Which of 11 crystals that contain hydrogen has a mean nearest-neighbour distance of 1.33 Å, within 0.01 Å? The mean nearest-neighbour distance is calculated for one candidate at a time, with r2SCAN+rVV10 in the unnamed plane-wave code.

For every candidate, the mean atomic mass is already available:

```
candidate         structure  mean atomic mass (u)
Cu2HN                   R3m                    36
PbH22C16Br6N2F2         P-1                    20
ZnH6C2               P2_1/c                    11
CoPbH3                 Cmcm                    54
H5C9SClO                P-1                    12
Te6H2C7                 P-1                    57
H5C5N3O                 P-1                     9
NiH2O2                P-3m1                    19
H5C5SN3                 P-1                    10
H8Se3C16         P2_12_12_1                    16
H4C9N2O                C2/m                    10
```

Earlier results for crystals that contain hydrogen show that a higher mean atomic mass mostly goes with a larger mean nearest-neighbour distance. We use this to choose. We begin with H5C9SClO and get 1.27 Å. Too low. Next is NiH2O2, whose mean atomic mass is higher (19 u). The result is 1.18 Å. This is further from the target, not closer. So the mean atomic mass is not the only factor. We go on with the search after NiH2O2. A crystal with a higher mean atomic mass was needed after this low value, and Cu2HN, at 36 u, was calculated, giving 1.51 Å. The value is too high. A lower mean atomic mass should help, so we try PbH22C16Br6N2F2 (20 u). It gives 1.33 Å. This is the crystal we were looking for.